K2Te (antifluorite): finding the share of Te replaced by Se that gives a chosen density

For K2Te (antifluorite) I wanted the share of Te replaced by Se at which the density reaches 2.432 g/cm³, within 0.010 g/cm³. I searched for it with PBEsol calculations in VASP 6.6.1. The available settings are 0, 25, 50, 75 and 100 %. No runs are possible between or beyond these values.

At 50 %, the first run gave 2.482 g/cm³. The value is too high, and one run alone does not show the direction. A second run at 100 % gave 2.360 g/cm³. The last two runs put the target at about 70 % on a straight line. At 75 %, the nearest available setting, I got 2.426 g/cm³. Since this lies within the tolerance, no further runs were needed. The search took three runs in total.